### Finding the pressure at which CaZn2P2 (P-3m1) reaches a target minimum direct gap

We want to know at which pressure the minimum direct gap of CaZn2P2 (P-3m1) comes to 1.31 eV, allowing 0.02 eV either way. PBE calculations in Quantum ESPRESSO 7.5 will tell us. All calculations start from structures relaxed beforehand with PBEsol. In this exercise, calculations are limited to 0, 5, 10 and 20 GPa.

Our first run is at 0 GPa. The result is 1.09 eV.
With 10 GPa, the next run gives 1.31 eV. This is the only direction left, because the first run used the last setting at one end of the range and its value was too low.
That is close enough to the target of 1.31 eV, and we stop after two runs.